The question is which of 9 films with (0001) faces that contain gold reaches a surface energy of 0.807 J/m², within 0.008 J/m². Each candidate is calculated in turn, with PBEsol in VASP.

For each candidate, earlier calculations provide the mean nearest-neighbour distance. These values are listed below.

```
candidate       crystal structure    film  mean nearest-neighbour distance (Å)
Au(0001)                 P6_3/mmc  12.0 Å                               2.8661
Mg3Au(0001)              P6_3/mmc   4.2 Å                               2.7492
Ag3Au(0001)              P6_3/mmc  11.8 Å                               2.8600
LaAu3(0001)              P6_3/mmc   9.4 Å                               2.9413
InAu3O2(0001)                R-3m  13.5 Å                               2.0800
Ga2InAu2(0001)           P6_3/mmc  19.3 Å                               2.6344
AgAu2(0001)             CdI2 type  21.1 Å                               2.8627
Mg2Au3(0001)                P-3m1  11.2 Å                               2.6936
CuAu2(0001)                 P-3m1  19.8 Å                               2.6538
```

Earlier results for films with (0001) faces that contain gold show a trend. Those with a larger mean nearest-neighbour distance mostly have a higher surface energy. This guides the choice of candidates.

The first candidate, LaAu3(0001), gives 1.116 J/m².

Too high. So the next candidate has a smaller mean nearest-neighbour distance. This is CuAu2(0001), at 2.6538 Å. Result: 0.811 J/m².

This is the crystal we were looking for. No further candidate is needed.